# Mean nearest-neighbour distance of Ba2ZrTiO6 (P4/mmm) as a function of strain along [100] under uniaxial stress

Using VASP with PBEsol, runs for Ba2ZrTiO6 (P4/mmm) at different values of strain along [100] under uniaxial stress are made until the mean nearest-neighbour distance comes within 0.0004 Å of 2.1767 Å. We can run at -2, -1, 0, +1 and +2 %, with nothing in between.

A first run is made at +1 % and gives 2.1753 Å.
Current result is too low, and stretching a crystal usually moves its atoms apart. That points to +2 %, which comes out at 2.1764 Å.
This meets the tolerance. Search finished.